Finding the pressure at which TaSiSnC (Pmm2) reaches a given mean nearest-neighbour distance

Consider TaSiSnC (Pmm2). Calculations with PBE in CP2K 2026.2 are used to find the pressure at which its mean nearest-neighbour distance equals 2.1133 Å, to within 0.0020 Å. We are restricted to the settings 0, 2.5, 5, 7.5 and 10 GPa, and no other runs can be performed.

We begin at 2.5 GPa and obtain 2.1380 Å. At this stage the value is too high. It is known that pressure usually brings the atoms closer together, and so the setting 5 GPa should bring the value closer to the target. The run gives 2.1288 Å. The straight line through the two latest runs meets the target at about 9.2 GPa. Taking the nearest available setting, 10 GPa, we find 2.1120 Å. The result is within the tolerance of the target, so we stop here, having made three runs.

All of the runs described above appear in the following table, kept in their original order.

| pressure (GPa) | mean nearest-neighbour distance (Å) |
|---|---|
| 2.5 | 2.1380 |
| 5 | 2.1288 |
| 10 | 2.1120 |